At what biaxial strain in the (11-20) plane does the strain normal to the plane of AlGa2As2P (P3m1) come to 0.56 %, within 0.10 %? This is answered by calculations with GFN1-xTB, carried out in tblite 0.8.0. Within this data set, results can only be looked up at -1.5, -0.75, +0.75 and +1.5 %.

A first run is made at +0.75 %. It gives -0.49 %.

So far the value is too low. It is known that a crystal that is stretched in a plane usually gets thinner across it. This points to -0.75 % as the next setting, and the run there gives 0.50 %.

This is within the tolerance, and the search ends after two runs.